The density of states near the Fermi level of NiSnPF (P4/mmm) should come to 0.85 states/eV per atom, within 0.01 states/eV per atom. The pressure that achieves this is sought with PBEsol in GPAW. Before these calculations, all structures had been relaxed with PBE. The available settings are 0, 4, 8 and 12 GPa, and nothing in between can be run.

At 0 GPa, the first result is 1.09 states/eV per atom. Already at an end of the range, the first run gave a value that is too high. That leaves settings on one side only. Next is 8 GPa, which gives 0.91 states/eV per atom. The last two results, joined by a straight line, point to about 10.7 GPa. At 12 GPa, the closest setting, the value is 0.85 states/eV per atom. Here the search ends, since the result is within the tolerance.

Listed here in chronological order are all the runs just described.

```
pressure (GPa)  DOS within 0.2 eV of the Fermi level (states/eV per atom)
0                                                                    1.09
8                                                                    0.91
12                                                                   0.85
```